**A search among crystals that contain antimony for a chosen maximum zone-centre phonon frequency without LO shift**

Which of 12 crystals that contain antimony has a maximum zone-centre phonon frequency without LO shift of 136 cm⁻¹, within 20 cm⁻¹? The maximum zone-centre phonon frequency without LO shift is calculated for one candidate at a time, with PET-OMAD-S in UPET 0.3.1.

Each candidate has a known volume per atom. These values come from earlier calculations and are listed below.

| candidate | structure | volume per atom (Å³) |
|---|---|---|
| In2SbN | P-4m2 | 23.62 |
| Sn2SbI | P-6m2 | 32.69 |
| BaZrAg2Sb4 | P4mm | 25.26 |
| AlGaSbAs | R3m | 25.62 |
| VBi2SbO8 | I-4 | 13.10 |
| Mg2Sb | antifluorite | 27.13 |
| Al5SbAs2P2 | I-4m2 | 22.96 |
| Ga5SbN4 | I-4m2 | 14.30 |
| Al6Sb2As3P | Cm | 24.31 |
| BiSbTe3 | Immm | 31.66 |
| GaIn4BSb6 | Cm | 30.29 |
| K4ZnSbAs | R3m | 38.46 |

Earlier results for crystals that contain antimony show a trend. Those with a larger volume per atom mostly have a lower maximum zone-centre phonon frequency without LO shift. This guides the choice. First up: Al6Sb2As3P, with a maximum zone-centre phonon frequency without LO shift of 403 cm⁻¹. That is too high. So a crystal with a larger volume per atom comes next: Sn2SbI, whose volume per atom is 32.69 Å³. It gives 143 cm⁻¹. It meets the tolerance. This crystal is the answer, found after two runs.